The aim was to find the biaxial strain in the (001) plane that brings the band gap of ZrHfO4 (P-4m2) to 6.1 eV, within 0.1 eV. I calculated it with HSE06@PBE in GPAW 26.7.0. The crystal structures come from an earlier relaxation with PBE. I can only run the calculation at the following settings: 0, +1.2, +2.4 and +3.6 %.

My first run was at 0 %, and the result is 6.3 eV. My first run used a setting at one end of the range, and its value came out too high. That leaves only the settings on one side, so I ran +2.4 % next. It gives 5.8 eV. Taking the last two runs and joining them by a straight line gives about +1.0 % for the target. Running +1.2 %, the closest available, gives 6.0 eV. That result lies close enough to the target of 6.1 eV, and the search stops after three runs.